Among 8 crystals of space group Imm2, one with a minimum direct gap of 2.11 eV is sought. The tolerance is 0.04 eV. Calculations run one by one with GPAW 26.7.0 and HSE06@PBE. Relaxation of the structures was done separately, with PBEsol. The table gives the known mean atomic mass for every candidate.

| candidate | mean atomic mass (u) |
|---|---|
| Al4BSb5 | 72.75 |
| Si2Ge | 42.93 |
| GaB2Sb2As | 68.30 |
| Al3Ga2P5 | 37.53 |
| Mg2Pb3SeS4 | 87.74 |
| Ga2InP3 | 57.86 |
| ZrSiO4 | 30.55 |
| AlGaBP3 | 33.41 |

The choice of candidate follows a rule for crystals of space group Imm2. In earlier results, a higher mean atomic mass mostly came with a smaller minimum direct gap. The calculation for GaB2Sb2As comes first. Its minimum direct gap is 1.87 eV. This is below the target. The next candidate should have a lower mean atomic mass. The choice is Ga2InP3 (57.86 u), which gives 2.11 eV. This result meets the target of 2.11 eV. The search ends with this crystal.